I used PBEsol in VASP 6.6.1 to find which of 12 crystals of four elements reaches a longitudinal speed of sound of 7.262 km/s. The tolerance was 0.200 km/s, and each run covered one candidate. Earlier calculations give the mean nearest-neighbour distance of each candidate. Here they are:

| candidate | structure | mean nearest-neighbour distance (Å) |
|---|---|---|
| Sc2TaNbO8 | Immm | 1.9925 |
| ZrTiCo2P2 | P-4m2 | 2.3777 |
| LaLuV2O8 | I-4m2 | 1.8173 |
| Zn2Si2As3P | C2 | 2.3259 |
| AlGaBiP | Pmm2 | 2.4909 |
| AlGa2Sb2P | P3m1 | 2.5039 |
| K2PtI2Br2 | Cmmm | 2.7478 |
| ZnCu2GeTe4 | I-42m | 2.5582 |
| Nb2VCN2 | I4/mmm | 2.0999 |
| B4AsPN2 | P-42m | 1.7502 |
| Y2ScGaN4 | P2/m | 2.2484 |
| AlGa4InP6 | R3 | 2.3689 |

Earlier results tell us something about crystals of four elements. When the mean nearest-neighbour distance is larger, the longitudinal speed of sound is mostly lower. I relied on that.

1. The first candidate is ZnCu2GeTe4. Its longitudinal speed of sound comes out as 3.801 km/s.
2. The result is below the target. I moved to a crystal with a smaller mean nearest-neighbour distance, Sc2TaNbO8 with 1.9925 Å. It comes out at 7.521 km/s.
3. Joining the last two results with a straight line, the target falls at a mean nearest-neighbour distance of about 2.0319 Å. Of the remaining crystals, Nb2VCN2 is closest, at 2.0999 Å. It gives 7.933 km/s.
4. The rule of thumb doesn't hold for Nb2VCN2. Its result moved away from the target, so mean nearest-neighbour distance is not the whole story. Since the result is too high, we look for a larger mean nearest-neighbour distance. Y2ScGaN4 has 2.2484 Å. Its result is 7.300 km/s.

That matches the target of 7.262 km/s. The search ends with this crystal, after four runs.